# Searching among crystals of space group Pnma that contain oxygen for a chosen band gap

The search covers 8 crystals of space group Pnma that contain oxygen, with the goal of a band gap of 4.6 eV within 0.1 eV. One candidate at a time is calculated with LDA, run in CP2K. The calculations start from structures that had previously been relaxed with PBEsol. The mean atomic mass is already known for each candidate and is listed in the following table.

| candidate | mean atomic mass (u) |
|---|---|
| YScO3 | 36.4 |
| Ca2SiO4 | 24.6 |
| ScAlO3 | 24.0 |
| YCrO3 | 37.8 |
| GaHO2 | 25.7 |
| AlHO2 | 15.0 |
| PbSO3 | 57.5 |
| LaScO3 | 46.4 |

Among crystals of space group Pnma that contain oxygen, a higher mean atomic mass has mostly gone together with a smaller band gap in earlier results, and the search uses this as a guide. We begin with GaHO2, for which the calculation gives 3.6 eV. To raise the value toward the target, we move to a lower mean atomic mass with AlHO2, whose mean atomic mass is 15.0 u. Its result is 5.9 eV. A straight line through the last two results puts the target at a mean atomic mass of about 21.0 u. Of the crystals left, ScAlO3 comes nearest (24.0 u), and it gives 4.6 eV. This is the crystal the search was looking for, so no further candidates need to be checked.